### Locating the pressure at which BaTiV2O8 (I-4m2) attains a target mean nearest-neighbour distance

The question addressed is which pressure brings the mean nearest-neighbour distance of BaTiV2O8 (I-4m2) to 1.809 Å, within 0.001 Å. Answers are obtained from LDA calculations carried out in VASP. Calculations are available only at the following settings: 0, 1.5, 3 and 6 GPa.

The initial setting is 0 GPa. This gives 1.813 Å. So far the value is too high. It is known that pressure usually brings the atoms closer together. The search therefore moves to 3 GPa, and the result is 1.806 Å. According to a linear estimate based on the last two runs, the target should be met at about 1.7 GPa. At 1.5 GPa, the nearest setting that can be used, the result is 1.809 Å. This value satisfies the tolerance, and the search therefore ends.